A crystal with a band gap of 0.720 eV (tolerance 0.050 eV) is sought among 12 crystals of space group P-4m2. Each candidate is calculated in turn, using PBE+D3 in GPAW 26.7.0. For every candidate the mean atomic mass is known beforehand. It is given below.

| candidate | mean atomic mass (u) |
|---|---|
| ZnHgS2 | 82.5 |
| Cd2SeS | 84.0 |
| GaInP2 | 61.6 |
| GaInSb2 | 107.0 |
| GaInAs2 | 83.6 |
| Ga2AsP | 61.3 |
| AlGa2InAs4 | 72.6 |
| SiSnC2 | 42.7 |
| GaIn3P4 | 67.3 |
| CdZnS2 | 60.5 |
| GaInN2 | 53.1 |
| Hg2TeSe | 151.9 |

The selection was guided by earlier results for crystals of space group P-4m2, according to which those with a higher mean atomic mass mostly have a smaller band gap.

First run, GaInP2: band gap 0.866 eV.

The value exceeds the target. A higher mean atomic mass is chosen, that of GaIn3P4 (67.3 u), giving 0.700 eV.

This crystal is the one sought, and the search ends here.